Finding the biaxial strain in the (0001) plane that gives ZnSe (wurtzite) a chosen minimum direct gap

Using PBEsol+SOC in GPAW 26.7.0, we look for the biaxial strain in the (0001) plane that brings the minimum direct gap of ZnSe (wurtzite) to 0.949 eV, within 0.004 eV. Before these calculations, we relax the crystal structures with PBE. We treat the settings as a discrete list: -1, 0, +1 and +2 %. A run at any value outside this list is not possible.

A first calculation at 0 % gives 0.940 eV. The value lies below the target. A single run gives no direction, so we add a second run at -1 %, which gives 0.951 eV. This is within the tolerance, so the search stops here. For exactly 0.949 eV, interpolation between the runs suggests about -0.82 %.